The aim is to find which of 12 crystals of space group P6_3mc has a minimum direct gap of 1.9 eV, within 0.1 eV. The minimum direct gap is calculated with G0W0@PBE in VASP 6.6.1, one candidate at a time. The crystal structures used here had been relaxed beforehand with PBEsol.

The table below gives the known mean atomic mass of every candidate.

| candidate | mean atomic mass (u) |
|---|---|
| CuCSN | 30.41 |
| CdS | 72.23 |
| MgHgS2 | 72.25 |
| AlGa2N3 | 34.74 |
| GaInN2 | 53.14 |
| SiSnC2 | 42.70 |
| Ga3As2P | 65.00 |
| TiSiC2 | 24.99 |
| ZnHgS2 | 82.52 |
| ZnS | 48.72 |
| GeSiC2 | 31.18 |
| AlInCO | 42.45 |

Earlier results for crystals of space group P6_3mc show that those with a higher mean atomic mass mostly have a smaller minimum direct gap. This trend guides the choice of the next candidate. The first candidate is GeSiC2, and its minimum direct gap comes out as 4.5 eV. The value is above the target. The next candidate therefore has a higher mean atomic mass: CdS, at 72.23 u, gives 1.9 eV. That value is close enough to the target of 1.9 eV, so this crystal is the one sought.